Control of the minimum direct gap of Al2PN (P3m1) by the thickness of a film with (11-20) faces

Calculations with PBE in VASP 6.6.1 locate the thickness of a film with (11-20) faces at which the minimum direct gap of Al2PN (P3m1) comes to 1.52 eV, accepting a deviation of 0.04 eV. We compute this quantity only at 3.5, 5.2, 7 and 8.7 Å.

We start at 5.2 Å and obtain 1.63 eV.

A second run at 3.5 Å gives 2.71 eV. It is needed because the first value is too high and one run does not show which way to move.

This moves away from the target. Turning to the other side, we run at 7 Å and obtain 1.53 eV.

We reach the target at 7 Å, where the calculation gives 1.53 eV.

The complete set of runs, in the order we ran them, is as follows.

```
thickness (Å),minimum direct gap (eV)
5.2,1.63
3.5,2.71
7,1.53
```